Among 9 crystals of two elements, we seek one with a longitudinal speed of sound of 6.5 km/s within 0.1 km/s. The longitudinal speed of sound is calculated for one candidate at a time with r2SCAN in VASP.

Previously calculated values of the volume per atom are available for all candidates and are reported in the table that follows.

| candidate | structure | volume per atom (Å³) |
|---|---|---|
| TiCo | CsCl type | 13.34 |
| Ni3Si | Cu3Au type | 10.41 |
| HfAl3 | Cu3Au type | 16.72 |
| TaN | NiAs type | 10.80 |
| CeO | rock salt | 15.29 |
| RhPb | R-3m | 19.72 |
| TiS | I4_1md | 14.84 |
| CsCl | rock salt | 43.00 |
| Rh7W | Fm-3m | 13.96 |

The choice of the next candidate is informed by earlier results for crystals of two elements, in which the longitudinal speed of sound tends to be lower where the volume per atom is larger.

For the first candidate, RhPb, the calculation yields 3.4 km/s. The result being too low, the search proceeds to Ni3Si, whose volume per atom of 10.41 Å³ is smaller. It returns 6.9 km/s. A linear estimate places the target at a volume per atom of about 11.47 Å³. Among the candidates still available, TaN (10.80 Å³) lies nearest and returns 6.5 km/s. This crystal is therefore the one sought, and the search ends after three runs.